## Finding a crystal with a target volume per atom among crystals that contain cerium

Goal: find, among 16 crystals that contain cerium, one with a volume per atom of 22.29 Å³ (±0.50 Å³). Each candidate is calculated in turn with PET-OMat-S in UPET.

Known mean atomic mass of each candidate:

<table>
<tr><th>candidate</th><th>structure</th><th>mean atomic mass (u)</th></tr>
<tr><td>CeCu2Ge2</td><td>I4/mmm</td><td>82</td></tr>
<tr><td>CeVO4</td><td>I4_1/amd</td><td>43</td></tr>
<tr><td>CeGa2</td><td>P6/mmm</td><td>93</td></tr>
<tr><td>CeBiS2O</td><td>P4/nmm</td><td>86</td></tr>
<tr><td>Ce2AsN</td><td>P3m1</td><td>92</td></tr>
<tr><td>CeFeCoGe2</td><td>I-4m2</td><td>80</td></tr>
<tr><td>Ce2ZrO6</td><td>P-3m1</td><td>52</td></tr>
<tr><td>CeFe4P12</td><td>Im-3</td><td>43</td></tr>
<tr><td>SrCeAlO4</td><td>I4mm</td><td>46</td></tr>
<tr><td>CeHgPd</td><td>P-62m</td><td>149</td></tr>
<tr><td>CeNi2Ge2</td><td>I4/mmm</td><td>81</td></tr>
<tr><td>CeNi2B2C</td><td>I4/mmm</td><td>49</td></tr>
<tr><td>Ce3Al</td><td>P6_3/mmc</td><td>112</td></tr>
<tr><td>Ce2O3</td><td>P-3m1</td><td>66</td></tr>
<tr><td>CeZnCu</td><td>Imm2</td><td>90</td></tr>
<tr><td>CeBC</td><td>I4mm</td><td>54</td></tr>
</table>

Going by past results for crystals that contain cerium, those with a higher mean atomic mass mostly show a larger volume per atom, and the candidate is chosen accordingly.

First candidate CeNi2Ge2, result 16.71 Å³.

Fell short. Next, Ce3Al, whose mean atomic mass is higher at 112 u, gives 25.88 Å³.

Linear estimate: the target sits at a mean atomic mass near 100 u. Of the remaining candidates, CeGa2 (93 u) is closest, giving 22.33 Å³.

It matches 22.29 Å³, which ends the search after three runs.